### Finding the pressure that gives CdRh2Sn (Heusler) a set lattice parameter a

Using UPET with PET-MAD-S 1.6, we change the pressure for CdRh2Sn (Heusler) until its lattice parameter a lies within 0.01 Å of 6.34 Å. You can run the calculation at 0, 2.5, 5 and 7.5 GPa, but at no other setting.

We start at 0 GPa and obtain 6.41 Å. The current result is too high. Because pressure usually shortens the lattice parameters, the step goes to 2.5 GPa. It gives 6.37 Å. A straight line through the last two results points to roughly 4.4 GPa. We take 5 GPa, the nearest setting available, and get 6.34 Å. That meets the target 6.34 Å within the tolerance. Search complete after three runs.